Selecting from crystals that contain indium on the basis of minimum optical phonon frequency

One at a time, 9 crystals that contain indium are calculated with PBEsol in Quantum ESPRESSO 7.5 until one shows a minimum optical phonon frequency of 86.31 cm⁻¹, within 1.00 cm⁻¹. Listed below is the bulk modulus of each candidate, taken from earlier calculations.

\begin{tabular}{lr}
\hline
candidate & bulk modulus (GPa) \\
\hline
InB2P3 (I-4m2) & 120.1 \\
YScIn2N4 (R3m) & 183.1 \\
TiInAu (half-Heusler) & 119.3 \\
In2CdSe4 (I-4) & 29.8 \\
ScZnInO4 (R3m) & 155.0 \\
AlInS3 (R3c) & 88.6 \\
GaInBP3 (P3m1) & 87.4 \\
In2Se2S (Cm) & 24.6 \\
HfInPd2 (Heusler) & 165.3 \\
\hline
\end{tabular}

Earlier results for crystals that contain indium show that those with a higher bulk modulus mostly have a higher minimum optical phonon frequency, which guides the choice among these candidates. To begin with, GaInBP3 is calculated and yields 55.68 cm⁻¹. Since the result is too low, the next candidate has a higher bulk modulus. This is TiInAu, at 119.3 GPa, and it gives 168.44 cm⁻¹. Taking a straight line through the last two results, a bulk modulus of about 96.1 GPa should meet the target. This makes AlInS3, at 88.6 GPa, the next choice, and it gives 86.10 cm⁻¹. The crystal thus meets the target within the tolerance, and the search ended.